Here we look for a biaxial strain in the (001) plane that brings the mean nearest-neighbour distance of Al7Co2Cu3Ru2 (P4mm) to 2.551 Å. The tolerance is 0.001 Å. The runs use PBE in VASP 6.6.1. The calculations can be done at 0, +0.8, +1.6 and +2.4 %. No other settings are available.

Our first setting is 0 %. It gives 2.540 Å. The last value was too low. Since stretching a crystal usually moves its atoms apart, the right move is toward +1.6 %. The result there is 2.547 Å. A straight line through the last two runs reaches the target at about +2.51 %. The nearest available setting is +2.4 %. It gives 2.551 Å. Good, that is within the tolerance. No more runs are needed.

For reference, the table collects every run described so far. They appear in the order they were made.

\begin{tabular}{lr}
\hline
strain (\%) & mean nearest-neighbour distance (Å) \\
\hline
0 & 2.540 \\
1.6 & 2.547 \\
2.4 & 2.551 \\
\hline
\end{tabular}